For Pb2SeS (P4/mmm), the biaxial strain in the (001) plane is varied until the strain normal to the plane comes to 0.33 % within 0.04 %. Runs use GPAW 26.7.0 with r2SCAN. The available settings are -1.5, -0.75, +0.75 and +1.5 %. Runs at other settings are not possible.

Starting at +1.5 %, the result is −0.35 %. So far the value is too low. Given that a crystal that is stretched in a plane usually gets thinner across it, −0.75 % is run next and produces 0.18 %. Drawing a straight line through the last two runs puts the target at about −1.39 %. The run at −1.5 %, nearest to it, gives 0.36 %. With this result inside the tolerance, the search for 0.33 % is complete.